### Search among crystals of two elements for a specified maximum zone-centre phonon frequency without LO shift

The task is to find, among 11 crystals of two elements, one whose maximum zone-centre phonon frequency without LO shift equals 311.4 cm⁻¹ within 20.0 cm⁻¹. Each candidate is calculated in turn with VASP 6.6.1 at the PBEsol level.

Each candidate is listed with its mean atomic mass, which is known beforehand.

\begin{tabular}{lr}
\hline
candidate & mean atomic mass (u) \\
\hline
NbMo (R-3m) & 94.43 \\
Si7Sn (P3m1) & 39.41 \\
IrSi (CsCl type) & 110.15 \\
AuSb2 (Pa-3) & 146.83 \\
HfAl3 (Cu3Au type) & 64.86 \\
CuRu (P4/mmm) & 82.31 \\
V2Sn (I4/mmm) & 73.53 \\
Sn3N4 (P6\_3/m) & 58.88 \\
MgS2 (R-3m) & 29.48 \\
SiO2 (P6\_522) & 20.03 \\
CoSi (P2\_13) & 43.51 \\
\hline
\end{tabular}

In earlier results for crystals of two elements, the mean atomic mass and the maximum zone-centre phonon frequency without LO shift mostly change in opposite directions: a higher mean atomic mass is accompanied by a lower maximum zone-centre phonon frequency without LO shift. The choice of candidates follows this trend.

A first calculation is made for AuSb2, giving 159.9 cm⁻¹. The value falls short of the target. Next, NbMo is chosen for its lower mean atomic mass (94.43 u), and 234.3 cm⁻¹ is obtained. A straight line through the last two results puts the target at a mean atomic mass of about 40.13 u. Of the candidates left, Si7Sn comes nearest, at 39.41 u. It gives 483.0 cm⁻¹. By a straight line through the last two points, the target lies near a mean atomic mass of 77.37 u. V2Sn, with 73.53 u, comes closest and gives 275.9 cm⁻¹. A straight line through the last two results puts the target at a mean atomic mass of about 67.68 u. Of the remaining candidates, HfAl3 comes nearest (64.86 u) and gives 320.0 cm⁻¹. This crystal is accordingly taken as the one that was looked for, and no further crystals are examined.